CaZrCu2S4 (Pc): the biaxial strain in the (100) plane that gives a wanted volume per atom

At which biaxial strain in the (100) plane does the volume per atom of CaZrCu2S4 (Pc) reach 17.592 Å³, within 0.030 Å³? Calculations with PBEsol in VASP 6.6.1 answer this. We can run at 0, +1.2, +2.4 and +3.6 % and at no other setting.

At 0 %, the starting value is 17.181 Å³.
+2.4 % is run next, because the value is too low and stretching a crystal usually gives it more volume. It gives 17.605 Å³.
This lies close enough to the target of 17.592 Å³, and the search is complete after two runs.
Between the runs, an interpolation puts exactly 17.592 Å³ near +2.33 %.